Which of 9 crystals that contain niobium has a bulk modulus of 172 GPa, within 8 GPa? The candidates are calculated one by one with PET-OMAD-S in UPET.

Values of the volume per atom, known from earlier calculations, are tabulated below for all candidates.

\begin{tabular}{lr}
\hline
candidate & volume per atom (Å³) \\
\hline
Nb6BiSb (Pm-3) & 18.35 \\
Ta5NbN3 (Cm) & 13.12 \\
TaNb2WC4 (R3m) & 10.82 \\
TaNbP2 (Pc) & 15.51 \\
TaNbN2 (Pmm2) & 10.65 \\
BaNbAg2Sb4 (P4mm) & 24.73 \\
TaNbAl6 (Cmmm) & 15.61 \\
TiTaNb2Al8 (Cm) & 15.78 \\
Ti2NbAl5 (P4/mmm) & 15.75 \\
\hline
\end{tabular}

The choice is guided by earlier results for crystals that contain niobium, in which those with a larger volume per atom mostly have a lower bulk modulus.

The first candidate is Ti2NbAl5, whose bulk modulus comes out as 107 GPa.

As the value falls short of the target, the next candidate is chosen with a smaller volume per atom. This is Ta5NbN3 (13.12 Å³), which yields 261 GPa.

A straight line through the last two results puts the target at a volume per atom of about 14.64 Å³. TaNbP2 comes nearest among those left, at 15.51 Å³. It gives 189 GPa.

The result lies above the target. Moving to a larger volume per atom, the next candidate is TaNbAl6, at 15.61 Å³, and it gives 121 GPa.

The search ends here without a match. Taken together with the guiding rule, the results so far place the volume per atom of the wanted crystal between 15.51 Å³ and 15.61 Å³, yet none of the untried candidates falls in this interval. The closest result, obtained after four runs, was that of TaNbP2, at 189 GPa.